## Which biaxial strain in the (0001) plane gives Ga2TeSe (P3m1) the mean nearest-neighbour distance we want?

I want the mean nearest-neighbour distance of Ga2TeSe (P3m1) to come to 2.5014 Å, within 0.0010 Å, and I search for the biaxial strain in the (0001) plane that achieves this with MACE-MPA-0+D3(BJ) calculations in MACE. Runs are available at -0.8, 0, +0.8 and +1.6 % and at no other setting.

My first run, at 0 %, gives 2.4994 Å. The current result is too low. I use the fact that stretching a crystal usually moves its atoms apart to choose the side, and run +1.6 %. The result is 2.5102 Å. The runs at 0 % and +1.6 % lie on either side of the target. I pick +0.8 % between them and get 2.5046 Å. I have to stop without a setting that fits. 0 % and +0.8 % sit next to each other and bracket 2.5014 Å, but each result is outside the tolerance. Of the two, 0 % comes closest at 2.4994 Å. On a straight line between them, the target would be met at about +0.31 %.